Which of 10 crystals of space group Pm-3m that contain carbon has a minimum optical phonon frequency of 89 cm⁻¹, within 5 cm⁻¹? The minimum optical phonon frequency is calculated with r2SCAN in VASP, one candidate at a time.

Values of the volume per atom, taken from earlier calculations, are listed for all candidates.

```
candidate  volume per atom (Å³)
Ti3AlC                     14.5
Ta3AlC                     15.6
Y3InC                      23.8
NbV3C4                      9.6
MgNi3C                     10.8
AlNi3C                     10.5
ZrV3C4                     10.0
Lu3TlC                     21.6
CdNi3C                     11.2
HfV3C4                      9.9
```

Earlier results for crystals of space group Pm-3m that contain carbon show that a larger volume per atom mostly goes with a lower minimum optical phonon frequency. This guides the choice of candidates.

For HfV3C4, the first candidate, the minimum optical phonon frequency is 171 cm⁻¹.

This is too high, so the next candidate has a larger volume per atom: Lu3TlC, with 21.6 Å³. It gives 79 cm⁻¹.

The value falls short of the target, so the next candidate has a smaller volume per atom. Ta3AlC, at 15.6 Å³, gives 125 cm⁻¹.

The three runs ended without a result for 89 cm⁻¹. No untried candidate has a volume per atom between 15.6 Å³ and 21.6 Å³, the range in which the results and the search rule place the wanted crystal. The closest was Lu3TlC, with 79 cm⁻¹.